Searching films that contain platinum for a given net spin moment per atom

To find which of 14 films that contain platinum reaches a net spin moment per atom of 1.159 μB (within 0.060 μB), I calculated candidates one after the other using PBEsol in FLEUR. For the geometries, I used structures relaxed with PBE.

The table below collects the density of states near the Fermi level of the candidates from earlier calculations.

```
candidate         crystal structure                     film  DOS within 0.2 eV of the Fermi level (states/eV per atom)
Ni5Pt2(110)                       –   9 Å, Pt at the surface                                                       1.77
Fe3Pt(111)                        –   9 Å, Fe at the surface                                                       1.22
NiPt2Mo(100)                      –   9 Å, Ni at the surface                                                       1.17
Ni3Pt2(100)                       –   8 Å, Pt at the surface                                                       1.70
CoPt(11-20)                    R-3m                    8.1 Å                                                       1.31
Ni2AuPt(110)                      –   8 Å, Au at the surface                                                       1.48
Co3Ni2PtIr2(100)                  –  10 Å, Pt at the surface                                                       1.39
FeCoPt(0001)                      –  12 Å, Pt at the surface                                                       0.76
PdPtRh(0001)                      –  14 Å, Pt at the surface                                                       2.03
CoNiPt2(110)                   Pmmm                    8.7 Å                                                       1.26
FeCoPt2(110)                   Pmmm                    6.6 Å                                                       1.04
Ni3Pt(111)                        –   8 Å, Pt at the surface                                                       1.72
NiPt(110)                    P4/mmm                   15.4 Å                                                       1.58
Ni2Pt(100)                     Immm                    4.0 Å                                                       1.85
```

For films that contain platinum, previous results suggest that the density of states near the Fermi level and the net spin moment per atom mostly move in opposite directions. Candidates with a higher density of states near the Fermi level should therefore have a smaller net spin moment per atom, and I chose on that basis.

1. NiPt(110) came first and gave 0.559 μB.
2. With the result too low, Fe3Pt(111) came next because of its lower density of states near the Fermi level (1.22 states/eV per atom). It gave 2.201 μB.
3. Going by a straight line through the last two results, a density of states near the Fermi level of about 1.45 states/eV per atom should hit the target. That made Ni2AuPt(110), with 1.48 states/eV per atom, the next choice, and it gave 0.418 μB.
4. Drawing a straight line through the last two points suggests a density of states near the Fermi level of roughly 1.37 states/eV per atom. The closest remaining candidate is Co3Ni2PtIr2(100), at 1.39 states/eV per atom, which gave 0.978 μB.
5. The last two results, joined by a straight line, point to a density of states near the Fermi level of about 1.36 states/eV per atom. Among those left, CoPt(11-20) is closest with 1.31 states/eV per atom. Its result was 1.169 μB.

That puts it within the tolerance, so I stopped the search with this crystal.